Adjusting strain along [001] under uniaxial stress to reach a set mean nearest-neighbour distance in SiGe3 (C2/m)

At which strain along [001] under uniaxial stress would the mean nearest-neighbour distance of SiGe3 (C2/m) come to 2.408 Å, within 0.001 Å? This was determined by Tersoff calculations in LAMMPS 22 Jul 2025. The workflow allowed runs at 0, +1, +2 and +3 % and at no other settings.

The first run, at +3 %, gave 2.422 Å. At this point the result was too high. It is known that stretching a crystal usually moves its atoms apart. The search therefore moved to +1 %, which gave 2.415 Å. The change was in the right direction but too small. A run further on, at 0 %, gave 2.408 Å. This value was accepted as within the tolerance, which ended the search.